## Adjusting biaxial strain in the (001) plane to reach a target strain normal to the plane for In4BP5 (Cm)

Using GFN1-xTB in tblite, I search for the biaxial strain in the (001) plane that gives In4BP5 (Cm) a strain normal to the plane of -1.33 %, with a tolerance of 0.20 %. Calculations can be run at -2, -1, +1 and +2 %, but not at values in between or beyond these.

Starting at +2 %, I get -1.94 %.

So far the result has been too low. A crystal that is stretched in a plane usually gets thinner across it, which is why I chose -1 % for the next run. The result was 0.98 %.

Drawing a straight line through the last two points, I expect the target at about +1.4 %. The run at +1 %, the nearest setting, gives -0.97 %.

Between the neighbouring settings +1 % and +2 % the result passes -1.33 %, but it lands within the tolerance at neither. The nearest result is -0.97 %, at +1 %. A straight-line estimate places the target at about +1.4 %.